Calculations with PBEsol in the unnamed plane-wave code serve to locate the biaxial strain in the (001) plane at which Ti2WMoSi4 (Pmm2) reaches a mean nearest-neighbour distance of 2.5537 Å, within 0.0040 Å. Runs are possible at -3, -1.5, 0, +1.5 and +3 % only, so the answer has to be one of these settings.

At +3 %, the first run yields 2.6443 Å. With the value too high, the choice of the next setting follows from the fact that stretching a crystal usually moves its atoms apart. It is 0 %, with a result of 2.5983 Å. Linear estimation from the last two runs gives about −2.9 %. At −3 %, the closest setting available, the result is 2.5562 Å. With this value inside the tolerance, the search stops after three runs.